**Screening crystals with the rock-salt structure for a target maximum zone-centre phonon frequency without LO shift**

Among 8 crystals with the rock-salt structure, we seek one with a maximum zone-centre phonon frequency without LO shift of 160.1 cm⁻¹ (within 10.0 cm⁻¹). Candidates are calculated singly, with r2SCAN+D3(BJ)-ATM in the unnamed plane-wave code, until one meets this. For each candidate, the mean nearest-neighbour distance is already known from previous calculations. These values are collected below.

| candidate | mean nearest-neighbour distance (Å) |
|---|---|
| TiN | 2.11 |
| MgS | 2.59 |
| CaTe | 3.17 |
| MgSe | 2.72 |
| KF | 2.65 |
| SrO | 2.57 |
| MgO | 2.10 |
| NaH | 2.38 |

For crystals with the rock-salt structure, previous results indicate that the maximum zone-centre phonon frequency without LO shift is mostly lower where the mean nearest-neighbour distance is larger. The search makes use of this when choosing the next crystal.

1. The search begins with SrO, for which the calculation gives 219.5 cm⁻¹.
2. As the result lies above the target, the next choice is KF, with a larger mean nearest-neighbour distance of 2.65 Å. It gives 200.7 cm⁻¹.
3. From the last two results, a straight line suggests a mean nearest-neighbour distance of about 2.82 Å. The remaining candidate closest to this is MgSe (2.72 Å), giving 191.7 cm⁻¹.
4. That is too high, so the next candidate is a crystal with a larger mean nearest-neighbour distance: CaTe, whose mean nearest-neighbour distance is 3.17 Å. It gives 163.6 cm⁻¹.

That matches the target, 160.1 cm⁻¹, and the search ends here.